# Finding the pressure at which TaVN2 (P3m1) reaches a target lattice parameter c

At which pressure does the lattice parameter c of TaVN2 (P3m1) reach 6.007 Å, within 0.002 Å? I answer this with CHGNet 0.3.0 calculations in the chgnet package. Available settings: 0, 1.5, 3 and 4.5 GPa. Calculations at other settings are not possible.

Starting at 4.5 GPa, I get 5.989 Å. The value so far is too low. Since pressure usually shortens the lattice parameters, I moved to 1.5 GPa, which gives 6.033 Å. A linear estimate from the two latest runs gives about 3.3 GPa. The closest setting I can use is 3 GPa. It gives 6.007 Å. That is within the tolerance, so the search ends here.